The question is which of 15 crystals that contain tungsten has a formation energy of -1.199 eV/atom, within 0.100 eV/atom. The formation energy is calculated for one candidate at a time with PBE in GPAW.

Known values of the mean atomic mass for the candidates are as follows.

| candidate | mean atomic mass (u) |
|---|---|
| AlNiCuW (P4mm) | 83.3 |
| WMo (R-3m) | 139.9 |
| WO2 (P4_2/mnm) | 71.9 |
| TiWO5 (Pmm2) | 44.5 |
| MgW2P2O10 (P1) | 40.9 |
| TaGa6W (C2/m) | 97.9 |
| Hf2NbWO8 (P1) | 63.5 |
| Mg3WPb3Sb2O14 (P321) | 58.5 |
| TiGa6W (C2/m) | 81.3 |
| NbV2WSi8 (Pmmm) | 50.3 |
| WP (Pnma) | 107.4 |
| NbCrW2As2 (P4mm) | 110.4 |
| TaW2N3 (P-62c) | 98.4 |
| TiTaW2 (P4/mmm) | 149.1 |
| ZrWSe8 (P422) | 90.7 |

Within crystals that contain tungsten, those with a higher mean atomic mass have in earlier results mostly shown a higher formation energy. The next candidate is chosen with this in mind.

The first candidate is NbCrW2As2, whose formation energy comes out as -0.048 eV/atom. The result exceeds the target. The next candidate is therefore WO2, whose mean atomic mass is lower at 71.9 u. Its result is -1.854 eV/atom. A straight line through the last two results places the target at a mean atomic mass of about 85.9 u. Of the remaining candidates, AlNiCuW comes nearest (83.3 u), and it gives -0.121 eV/atom. A linear estimate from the last two results puts the target near a mean atomic mass of 76.2 u. The closest remaining candidate is TiGa6W, with 81.3 u, which yields -0.149 eV/atom. The four runs made did not yield the wanted crystal. Its mean atomic mass is expected to lie between 71.9 u and 81.3 u, an estimate based on the results so far and on the rule that directed the search. Every untried candidate lies outside this interval. The closest value obtained was -1.854 eV/atom, for WO2.